Among 15 crystals that contain silicon, we search for one with a minimum direct gap of 0.8 eV within 0.1 eV. Candidates are computed one by one using LDA in VASP. The structures used here come from relaxations with r2SCAN. Known values of mean atomic mass for all candidates are given in the following table.

```
candidate     structure  mean atomic mass (u)
Mg2SiGeSe6           R3                  62.3
Hf3SiO8            Immm                  57.6
MgSiN2             R-3m                  20.1
Sr3Si2Sb4          C2/c                  89.6
HfZn2SiO6            R3                  43.3
Zn4SiSnO8         F-43m                  38.3
Si6Ge3Sn3N16         P1                  34.5
Sr3Si2As4          C2/c                  68.7
Zr2SiGeO8          Imm2                  34.3
Si2GeN4             R3m                  26.4
Si3Sn2             C2/m                  64.3
Si3GeO8            P2/m                  23.7
K3SiBr7          P4/mbm                  64.1
Sr3Si2P4           C2/c                  49.2
Sr3SiS             P3m1                  64.6
```

Guided by earlier results for crystals that contain silicon, in which a higher mean atomic mass mostly accompanies a smaller minimum direct gap, the search picks candidates accordingly.

The calculation for K3SiBr7 comes first and returns 1.8 eV.

Next is Sr3Si2As4, whose mean atomic mass of 68.7 u is higher. Its result is 0.8 eV.

Matching the target of 0.8 eV, this crystal is the one sought, found after two runs.